### Step by step: reaching a chosen minimum direct gap in Al3SbAs2 (P3m1) by changing the shear strain between [11-20] and [1-100]

We want to find the shear strain between [11-20] and [1-100] at which Al3SbAs2 (P3m1) has a minimum direct gap of 0.95 eV, allowing 0.02 eV either way. Each run is a calculation with G0W0@LDA in ABINIT. The geometry of each crystal comes from an earlier relaxation with PBEsol, a separate method. Runs are available at 0, +1.5, +3 and +4.5 % and at no other settings.

We start at 0 % and get 1.17 eV. The value from the first run, made at the end of the range, is too high. The remaining settings all lie on one side, so +3 % comes next. It yields 1.01 eV. From a linear estimate through the last two runs we get about +4.1 %, so we run at the nearest available setting, +4.5 %. It gives 0.91 eV. The search ends without a match. The settings +3 % and +4.5 % sit next to each other, and the target of 0.95 eV falls between their results, yet both miss the tolerance. Of the two, +4.5 % comes closest with 0.91 eV. If we draw a straight line between the two results, it meets the target at roughly +3.9 %.